This entry tracks the search for the share of Cd replaced by Hg that brings the band gap of CdSbS2Cl (Pnma) to 1.36 eV, within 0.02 eV, using PBEsol+D3 calculations in PySCF. For the structures, we relied on a prior relaxation with PBE. We only have calculations at 0, 25, 50, 75 and 100 %, so those are the settings to choose from.

The first run, at 75 %, gives 1.06 eV. That is too low, and one run doesn't show which way to go, so a second run follows at 50 %. It gives 1.31 eV. Since the last step helped but not enough, we push on to 0 %, which gives 1.51 eV. With the target between the values at 0 % and 50 %, the next run goes to 25 % and comes out at 1.35 eV. That meets the target: at 25 % the value is 1.35 eV, after four runs.